## Search among crystals of space group P312 for a target band gap

We require a crystal, from 12 crystals of space group P312, whose band gap is 3.028 eV (tolerance 0.200 eV). Each candidate is calculated in turn with VASP at the r2SCAN level.

Each candidate's mean atomic mass is known in advance, as shown here.

| candidate | mean atomic mass (u) |
|---|---|
| TiSnO4 | 38.43 |
| HgSbAsO6 | 54.81 |
| BaNaVF6 | 36.14 |
| SrGeTeS6 | 53.36 |
| Ti6V3WSi6 | 49.52 |
| Ti6VW3Si6 | 66.14 |
| TiGeO4 | 30.75 |
| TaAl7Rh3W | 71.87 |
| SrGeTeSe6 | 84.63 |
| GeSnO4 | 42.56 |
| Al10WMo | 45.80 |
| SrGeTeO6 | 42.65 |

The selection draws on earlier results for crystals of space group P312, in which a higher mean atomic mass has mostly been accompanied by a smaller band gap.

We began with TiSnO4, which gives 3.989 eV. Since the value is too high, the search moves to a higher mean atomic mass and takes Al10WMo (45.80 u), which yields 0.000 eV. The straight line through the two latest results meets the target at a mean atomic mass of about 40.21 u. Among the remaining crystals GeSnO4, with 42.56 u, is closest, and its result is 3.131 eV. This is the crystal sought, and the search ends after three runs.